## Picking out one of the crystals of space group R3m that contain sulfur by its density

Goal: find a crystal among 9 crystals of space group R3m that contain sulfur with a density of 7.98 g/cm³ ± 0.03 g/cm³. Each candidate gets its own Stillinger-Weber run in LAMMPS.

For reference, the mean atomic mass of each candidate, known beforehand:

| candidate | mean atomic mass (u) |
|---|---|
| ZnCd7Te4S4 | 93 |
| Hg7Se3S4 | 126 |
| Zn3Cd2Se4S | 77 |
| Zn4CdSe2S3 | 63 |
| Cd5Se4S | 91 |
| Cd5Te2SeS2 | 96 |
| Zn4TeSeS2 | 67 |
| ZnS | 49 |
| CdS | 72 |

The choice leans on earlier results for crystals of space group R3m that contain sulfur, where a higher mean atomic mass has mostly meant a higher density.

I started with Zn4TeSeS2, which gives a density of 4.82 g/cm³.

Too low. Going to a higher mean atomic mass, I picked Hg7Se3S4 (126 u), which gives 7.96 g/cm³.

This result fits, so this crystal is the answer and the search ends.